# Which pressure gives the target minimum optical phonon frequency in Hf3Se5S (P3m1)

At which pressure does the minimum optical phonon frequency of Hf3Se5S (P3m1) reach 26.1 cm⁻¹, to within 0.5 cm⁻¹? Calculations with PBE+D3(BJ) in GPAW 26.7.0 answer this. The choice is restricted to 0, 1, 2 and 4 GPa.

First run at 0 GPa: the result is 20.5 cm⁻¹.

The first run used the setting at one end of the range, and its value was too low. Only settings on one side remain, so 1 GPa is next. It gives 23.5 cm⁻¹.

A straight line through the last two runs reaches the target at about 1.9 GPa. The nearest available setting, 2 GPa, gives 25.9 cm⁻¹.

This lies close enough to the target of 26.1 cm⁻¹, and the search stops after three runs.